Adjusting biaxial strain in the (11-20) plane to reach a specified density in Cs4CuRhC4 (P-3m1)

Which biaxial strain in the (11-20) plane gives Cs4CuRhC4 (P-3m1) a density of 4.150 g/cm³, to within 0.010 g/cm³? This is determined by calculations with PET-OMat-S in UPET. No settings other than 0, +1.5, +3 and +4.5 % can be run.

The first run, at 0 %, gives 4.222 g/cm³.

The result so far is too high, and stretching a crystal usually lowers its density. This points to +3 %. Result: 4.078 g/cm³.

The last two results, joined by a straight line, reach the target at about +1.5 %. At +1.5 %, the nearest available setting, the result is 4.152 g/cm³.

That meets the target of 4.150 g/cm³. Search complete.